For MoTeSe (R3m), the task is to find the biaxial strain in the (0001) plane at which the maximum zone-centre phonon frequency without LO shift equals 314.8 cm⁻¹ to within 0.7 cm⁻¹. The runs below are PBE+D3(BJ) calculations done in GPAW. The runs can only be made at the following settings: -2.4, -1.2, 0, +1.2 and +2.4 %.

The search begins with a run at 0 %, which gives 318.7 cm⁻¹. The value is above the target. With only one run, the direction is not yet known, so we try +2.4 % next, which gives 311.2 cm⁻¹. A linear estimate from the last two runs puts the target near +1.2 %. The nearest setting we can use is +1.2 %. It gives 315.1 cm⁻¹. With this result close enough to 314.8 cm⁻¹, the search ends after three runs.